**Si5GeSnC5 (R3): finding the biaxial strain in the (0001) plane for a given volume per atom**

The task is to find the biaxial strain in the (0001) plane at which Si5GeSnC5 (R3) has a volume per atom of 13.078 Å³, within 0.050 Å³. The runs use PBEsol in CP2K 2026.2. The calculations can be done at -2, -1, 0, +1 and +2 % and at no other setting.

The first run is at 0 %. It gives 12.857 Å³. Because stretching a crystal usually gives it more volume and the current value is too low, the next setting to try is +2 %. This yields 13.326 Å³.

Draw a straight line through the last two results. It meets the target at roughly +0.9 %. Next run: +1 %, giving 13.090 Å³. The tolerance is met. The search stops here.